## Tuning the volume per atom of ZrNbCrN3 (Imm2) by biaxial strain in the (001) plane

The aim was to find the biaxial strain in the (001) plane at which the volume per atom of ZrNbCrN3 (Imm2) reached 10.699 Å³, within 0.010 Å³. This was done with PET-OMat-S calculations in UPET. The calculations were restricted to the settings -2.25, -1.5, -0.75 and 0 %, and no other values were accessible.

Starting at 0 %, the first result was 10.786 Å³. Because stretching a crystal usually gives it more volume, and the value obtained so far was too high, the appropriate next setting was -1.5 %. It gave 10.601 Å³. A linear estimate from the last two runs put the target at about -0.71 %, so the next run was made at the nearest available setting, -0.75 %. It gave 10.694 Å³. That value was close enough to 10.699 Å³, and no further runs were made. In total the search took three runs.